Calculations with SIESTA at the WC level are used to find the share of Pb replaced by Sn at which PbTe (rock salt) has a density of 6.9 g/cm³ ± 0.1 g/cm³. Runs exist for 0, 25, 50, 75 and 100 % only. Other settings are not covered.

Starting value: 7.3 g/cm³ at 50 %.
The result is too high. A second point at 100 % is needed to establish the direction. It gives 6.5 g/cm³.
A straight line through the last two runs reaches the target at about 75 %. The nearest available setting is 75 %, which gives 6.9 g/cm³.
This value meets the target within the tolerance, and the search is finished after three runs.

For reference, the complete list of runs follows, ordered by time of execution.

```
share replaced (%)  density (g/cm³)
50                              7.3
100                             6.5
75                              6.9
```